### Adjustment of pressure to reach the required Debye temperature of InN (wurtzite)

At which pressure does the Debye temperature of InN (wurtzite) come to 369.3 K, within 0.5 K? PBEsol calculations in VASP were used to find out. Only the settings 0, 1.5, 3 and 6 GPa were available for runs.

Run one was done at 6 GPa and gave 363.6 K.

Since the first run was already at the limit of the range and gave too low a value, the remaining settings all lay in one direction. 1.5 GPa was selected next. Result: 371.9 K.

By linear estimate from the two latest runs, the target lay near 2.9 GPa. The next run used 3 GPa and gave 369.5 K.

The tolerance was met, and the search ended here.